The target is a formation energy of -0.69 eV/atom, within 0.07 eV/atom. The candidates are 10 crystals of space group Cm. Each run uses PBEsol in Quantum ESPRESSO on one candidate.

Previous calculations provide the volume per atom of all candidates. The table below lists them.

| candidate | volume per atom (Å³) |
|---|---|
| SnSiO3 | 13.356 |
| Al3In2Sb2As3 | 27.328 |
| MgHg3Te4 | 34.432 |
| Zn4TeS3 | 21.222 |
| NbAsP | 16.677 |
| Ga6P5N | 18.502 |
| KLaC2O6 | 13.341 |
| Y2Sc3AlN6 | 11.838 |
| AlIn4As3P2 | 25.843 |
| YGaIn4N6 | 15.025 |

For crystals of space group Cm, earlier results link volume per atom and formation energy. A higher value of one mostly comes with a higher value of the other. The choice of candidates follows this.

The first run is for Al3In2Sb2As3. It gives -0.21 eV/atom. This is above the target. The next crystal is AlIn4As3P2, whose volume per atom of 25.843 Å³ is smaller. It gives -0.25 eV/atom. Too high a value calls for a smaller volume per atom. The next candidate is Zn4TeS3, at 21.222 Å³. The result is -0.66 eV/atom. The result matches the target of -0.69 eV/atom within the tolerance. The search ends with this crystal.